### Finding a suitable volume per atom among crystals that contain molybdenum

This example searches 11 crystals that contain molybdenum for a volume per atom of 15.89 Å³, within 0.20 Å³. Using the unnamed code with HSE06, we calculate the candidates one by one.

For each candidate we already know the mean atomic mass, as the following table shows.

```
candidate         mean atomic mass (u)
Ta3MoC4 (Pmmm)                    85.9
NbMo2Si6 (C222)                   50.4
TaMoCN (R3m)                      75.7
ZrW2MoN2 (Amm2)                   97.1
TaMoN2 (Pmm2)                     76.2
WMoO6 (P4/n)                      47.0
V3MoN4 (P-6m2)                    38.1
Pt5Mo (P-62m)                    178.6
Mo2C (P-31m)                      68.0
WMo3 (Immm)                      117.9
Ta2WMo (Heusler)                 160.4
```

Among crystals that contain molybdenum, earlier results show a general pattern: where the mean atomic mass is higher, the volume per atom is mostly larger as well. This helps guide the search.

The search starts with ZrW2MoN2, which gives 12.98 Å³.

That is too low, so the next candidate should have a higher mean atomic mass: Ta2WMo, at 160.4 u. It gives 16.60 Å³.

This is above the target. A lower mean atomic mass should help. WMo3 has a mean atomic mass of 117.9 u, and its result is 15.52 Å³.

After three runs, it is worth taking stock. The rule behind the search, together with the values computed so far, places the wanted mean atomic mass between 117.9 u and 160.4 u. None of the candidates left to try has a value in that interval, so the search stops at this point. Of the crystals computed, WMo3 came closest, at 15.52 Å³.